Screening crystals of space group P2/m that contain iron for a given Fermi velocity

The question was which of these 8 crystals of space group P2/m that contain iron reaches a Fermi velocity of 2.524 ×10⁵ m/s, give or take 0.020 ×10⁵ m/s. I worked through them one by one with PBEsol in FLEUR. The atomic positions and cells were taken from a prior PBE relaxation.

I already had the mean atomic mass for all of them:

| candidate | mean atomic mass (u) |
|---|---|
| Ti2FeMo | 62 |
| Fe2CoPt | 91 |
| MnFeCo2 | 57 |
| Fe3Pt | 91 |
| Fe2CoPd | 69 |
| MnFe3 | 56 |
| Fe2CoCu | 59 |
| Fe2NiPt | 91 |

From what we already know about crystals of space group P2/m that contain iron, a higher Fermi velocity usually comes with a higher mean atomic mass. That guided the next pick.

I started with Fe2CoPd, whose Fermi velocity came out at 2.709 ×10⁵ m/s. Too high. Next I took Fe2CoCu, whose mean atomic mass is lower (59 u), and got 2.938 ×10⁵ m/s. With Fe2CoCu I ended up further from the target, which the rule of thumb didn't predict. Other factors besides mean atomic mass must matter. I kept going. Next comes MnFe3, chosen for its lower mean atomic mass of 56 u because the last result was too high, and it yields 2.523 ×10⁵ m/s. So this one fits, and I did not need to look further.